To find which of 14 crystals that contain gallium reaches a band gap of 1.176 eV within 0.090 eV, the candidates are calculated one after another with VASP 6.6.1 at the MN12-SX level. Before these calculations, all structures were relaxed using r2SCAN.

The mean atomic mass of every candidate is already known and is listed in the following table.

```
candidate           mean atomic mass (u)
GaAs (rock salt)                    72.3
AlGaSe2 (I4/mcm)                    63.7
Ga2S3 (Cc)                          47.1
GaP (zinc blende)                   50.3
Ga2BiAs (P-4m2)                    105.8
AlGaTe2 (I4/mcm)                    88.0
Al2Ga2InP5 (Imm2)                   46.3
Sc2GaIn2N5 (R-3m)                   45.9
GaSb (rock salt)                    95.7
GaP (rock salt)                     50.3
AlGaCu2Se2S2 (C2)                   55.7
GaInBiAs (P-4m2)                   117.1
Ga2Ru (Fddd)                        80.2
GaAs (zinc blende)                  72.3
```

Among crystals that contain gallium, earlier results indicate that a higher mean atomic mass mostly goes together with a smaller band gap, which served as a guide in selecting the next candidate.

The first candidate is GaAs (rock salt), whose band gap comes out as 0.000 eV.

The value lies below the target, which points to a candidate whose mean atomic mass is lower. For Al2Ga2InP5, with 46.3 u, the result is 2.058 eV.

A straight line through the last two results puts the target at a mean atomic mass of about 57.4 u. Of the remaining candidates, AlGaCu2Se2S2 comes nearest with 55.7 u, and it gives 2.247 eV.

The result for AlGaCu2Se2S2 has moved away from the target, contrary to the rule of thumb, so the mean atomic mass is evidently not all that matters. As the result exceeds the target, the search turns to a crystal with a higher mean atomic mass, namely AlGaSe2 (63.7 u), and obtains 1.223 eV.

This value matches the target of 1.176 eV within the tolerance, so this crystal is the one sought.